Screen of films with (10-10) faces by surface energy

The target is a surface energy of 2.02 J/m², with a tolerance of 0.10 J/m², among 10 films with (10-10) faces. Each candidate is calculated in turn with PET-OMAD-S in UPET. Each candidate's mean nearest-neighbour distance comes from earlier calculations and is shown in the following table.

```
candidate,crystal structure,film,mean nearest-neighbour distance (Å)
CdSn3Se4(10-10),R-3m,6.0 Å,2.67
NbN(10-10),NiAs type,5.1 Å,2.11
MgAg(10-10),R-3m,5.2 Å,2.71
HfC(10-10),P6_3mc,9.8 Å,2.14
Nb2C(10-10),CdI2 type,10.9 Å,2.15
AlGa2N3(10-10),P-3m1,10.3 Å,1.96
CuRu(10-10),R-3m,3.8 Å,2.48
TaCu(10-10),R-3m,5.7 Å,2.63
WAs(10-10),wurtzite,7.9 Å,2.49
AlAs(10-10),wurtzite,3.5 Å,2.40
```

Earlier results for films with (10-10) faces show that those with a larger mean nearest-neighbour distance mostly have a lower surface energy. This guides the choice of candidates.

A first calculation for AlGa2N3(10-10) yields a surface energy of 3.17 J/m².

That is too high, so a crystal with a larger mean nearest-neighbour distance comes next: HfC(10-10), with 2.14 Å. It gives 2.01 J/m².

This is the crystal that was looked for, so the search ends here.